The goal is to find the share of Ti replaced by V at which the mean nearest-neighbour distance for TiC (rock salt) comes to 2.0793 Å, within 0.0030 Å. I ran PET-MAD-S 1.6 calculations in UPET at several settings. We can only run at 0, 33.3, 66.7 and 100 %, which means the closest match among those is the best we can report.

The first run, at 100 %, gives 2.0718 Å. Since the first run used an extreme setting and its value was too low, the search can only move one way from there. The next run, with 33.3 %, gave 2.1252 Å. The results at 33.3 % and 100 % bracket the target. Running at 66.7 %, between the two, gives 2.0847 Å. So the search ends without a match. The results for 66.7 % and 100 % bracket 2.0793 Å, but both are outside the tolerance. The nearest is 66.7 % at 2.0847 Å, and a linear interpolation suggests the target would be reached at about 81 %.

All of the runs mentioned so far are collected here, oldest first:

| share replaced (%) | mean nearest-neighbour distance (Å) |
|---|---|
| 100 | 2.0718 |
| 33.3 | 2.1252 |
| 66.7 | 2.0847 |